We searched for the biaxial strain in the (001) plane that brings the volume per atom of Sr2Ti2Sb2OF2 (I4/mmm) to 19.25 Å³ within 0.02 Å³, calculating each setting with PBEsol in the unnamed plane-wave code. Calculations are available only at 0, +0.75, +1.5 and +2.25 %, so the answer is limited to these settings.

At 0 %, the starting point, the result is 19.12 Å³.

It is known that stretching a crystal usually gives it more volume. As the value so far is too low, the search turned to +0.75 %, where the result was 19.24 Å³. This is within the tolerance, which ends the search after two runs.